**Setting the density of VInN2Cl2 (Cm) by adjustment of biaxial strain in the (100) plane**

This memo describes a search for the biaxial strain in the (100) plane at which VInN2Cl2 (Cm) has a density of 3.91 g/cm³, with a tolerance of 0.01 g/cm³. The calculations use PBE+D3(BJ) in GPAW 26.7.0. Calculations are available only at the following settings: -3, -2, -1 and 0 %.

A first calculation at -3 % yields 4.06 g/cm³.
The value so far is too high. Since stretching a crystal usually lowers its density, the next run uses -2 %, which gives 4.01 g/cm³.
Using a linear estimate from the last two runs, the target lies at about 0.0 %. The nearest available setting, 0 %, gives 3.91 g/cm³.
This is within the tolerance of the target, and the search ends.